Finding a target minimum direct gap among sheets that contain selenium

Using rVV10 in the unnamed code, we calculate the minimum direct gap of candidates from a set of 13 sheets that contain selenium, one at a time, until one lies within 0.030 eV of 1.264 eV. The table below lists the mean nearest-neighbour distance of each candidate, taken from earlier calculations.

| candidate | form | mean nearest-neighbour distance (Å) |
|---|---|---|
| Ga4Se3S | 2 layers | 2.46 |
| Th2SeS5 | 2 layers | 2.54 |
| CdSnSeS | single layer | 2.64 |
| WMoSe4 | 2 layers | 2.57 |
| Pt2Sn2Se5S3 | single layer | 2.54 |
| GeSnSb4Se8 | single layer | 2.86 |
| BiSe2 | 3 layers | 2.65 |
| ScSbTe2Se | single layer | 2.89 |
| Sb2Se3 | single layer | 2.75 |
| Sc4Te5Se | single layer | 2.82 |
| WSe2 | 5 layers | 2.57 |
| ZrSeS | 2 layers | 2.62 |
| Sb6Te4Se4S | single layer | 2.95 |

We can use a trend from earlier results here. For sheets that contain selenium, those with a larger mean nearest-neighbour distance mostly have a smaller minimum direct gap. The search begins with Sc4Te5Se. Its minimum direct gap is 0.423 eV. That is too low, so we move to a crystal with a smaller mean nearest-neighbour distance: Ga4Se3S, at 2.46 Å. It gives 1.255 eV. This is the one we were looking for, found after two runs.